## The change in volume per atom of lanthanum-doped crystals and the choice of a crystal

Among 8 lanthanum-doped crystals, one with a change in volume per atom of 5.332 %, within 0.300 %, is sought. Candidates are calculated one at a time with SevenNet-0+D3(BJ) in SevenNet.

Earlier calculations supply the distance to the site's neighbours of the candidates, which the table below collects.

<table>
<tr><th>candidate</th><th>crystal structure</th><th>defect</th><th>mean distance to neighbours (Å)</th></tr>
<tr><td>BaSr7Ti8O24</td><td>Pm-3m</td><td>La-doped, cell of 40 atoms</td><td>2.72</td></tr>
<tr><td>Hf3N4</td><td>I-43d</td><td>La-doped, cell of 28 atoms</td><td>2.47</td></tr>
<tr><td>ZrHf3O8</td><td>Amm2</td><td>La-doped, cell of 24 atoms</td><td>2.35</td></tr>
<tr><td>SrC2</td><td>I4/mmm</td><td>La-doped, cell of 24 atoms</td><td>2.84</td></tr>
<tr><td>BaSrNiWO6</td><td>F-43m</td><td>La-doped, cell of 40 atoms</td><td>2.76</td></tr>
<tr><td>MgZnO2</td><td>P-4m2</td><td>La-doped, +2% biaxial strain in the (001) plane, cell of 32 atoms</td><td>2.28</td></tr>
<tr><td>Zr2HfTiO8</td><td>P-42m</td><td>La-doped, cell of 24 atoms</td><td>2.46</td></tr>
<tr><td>HfTiPb2O6</td><td>Pmm2</td><td>La-doped, cell of 40 atoms</td><td>2.38</td></tr>
</table>

Since earlier results for lanthanum-doped crystals mostly pair a larger distance to the site's neighbours with a smaller change in volume per atom, the search is steered accordingly.

First, La-doped Zr2HfTiO8 is calculated, giving 8.233 %.

Since the result lies above the target, the next candidate should have a larger distance to the site's neighbours. The choice is La-doped BaSr7Ti8O24 (2.72 Å), giving −0.037 %.

The result is too low, which points to a smaller distance to the site's neighbours. The next candidate is therefore La-doped Hf3N4, with a distance to the site's neighbours of 2.47 Å, and it gives 4.117 %.

The results so far, together with the rule that guided the search, place the distance to the site's neighbours of the wanted crystal between 2.46 Å and 2.47 Å, yet no untried candidate falls in that interval. The closest result, 4.117 %, belongs to La-doped Hf3N4, and the search ends here after three runs.